This memo sets out a search among 13 crystals that contain boron for a band gap of 3.4 eV within 0.1 eV, calculating one candidate at a time with SCAN in VASP 6.6.1. The crystal structures were relaxed beforehand with r2SCAN+rVV10. For guidance, the mean atomic mass of each candidate, already known, is tabulated below.

```
candidate,structure,mean atomic mass (u)
B2PN,Amm2,16.65
BP,Fmm2,20.89
AlBN2,P-6m2,16.45
GaB3As2N2,P3m1,35.00
BN,Fmm2,12.41
GaBN2,P-6m2,27.14
GaB2PN2,Amm2,25.06
GaB2Sb2P,Amm2,60.97
Ga3B3SbN5,P3m1,36.12
InBN2,P-6m2,38.41
InB3As2N2,P3m1,40.64
AlB2N3,C2/m,15.10
AlB3As2N2,P3m1,29.66
```

Earlier results for crystals that contain boron show that those with a higher mean atomic mass mostly have a smaller band gap. This guides the choice of candidates.

Starting with BN, the band gap comes out at 3.8 eV.

The value exceeds the target. We therefore moved to AlBN2, whose mean atomic mass is higher at 16.45 u, and obtained 2.8 eV.

The last two results, joined by a straight line, point to a mean atomic mass of about 14.03 u. AlB2N3, with 15.10 u, is the closest remaining candidate and gives 3.4 eV.

This crystal meets the requirement, and no further candidates need checking.